### Matching a required band gap within crystals of three elements

This entry records a search among 12 crystals of three elements for one with a band gap of 1.43 eV, within 0.10 eV. Candidates are calculated one after another with HSE06, using VASP 6.6.1. Structural relaxation was carried out separately, with PBE, before these values were calculated. For each candidate, the mean atomic mass is known in advance:

| candidate | structure | mean atomic mass (u) |
|---|---|---|
| Ga4B3P7 | Cm | 37.72 |
| MnCdTe2 | P-3m1 | 105.64 |
| Hf2SiN4 | I-42d | 63.01 |
| ZrTi3O8 | C222 | 30.23 |
| ZnBi2O6 | Pmn2_1 | 64.37 |
| GaInN2 | Pmn2_1 | 53.14 |
| YIn2N3 | Immm | 60.09 |
| SrAuBi | P6_3/mmc | 164.52 |
| GaAgSe2 | I-42d | 83.88 |
| Mg4Se3O | R3m | 43.77 |
| YGa2N3 | P-3m1 | 45.06 |
| Pb3SeS2 | P-3m1 | 127.45 |

For crystals of three elements, previous results suggest that the band gap is mostly smaller when the mean atomic mass is higher, and the candidates are chosen with this in mind.

GaAgSe2 is tried first and gives 1.23 eV.

As the result is too low, the search moves to a lower mean atomic mass, choosing ZnBi2O6 (64.37 u). This gives 0.65 eV.

For ZnBi2O6 the result moves away from the target, which shows that the mean atomic mass does not decide everything. As the result is too low, the search moves to a lower mean atomic mass, choosing Ga4B3P7 (37.72 u). This gives 1.38 eV.

This crystal is therefore the one that was looked for, and no further candidates need checking.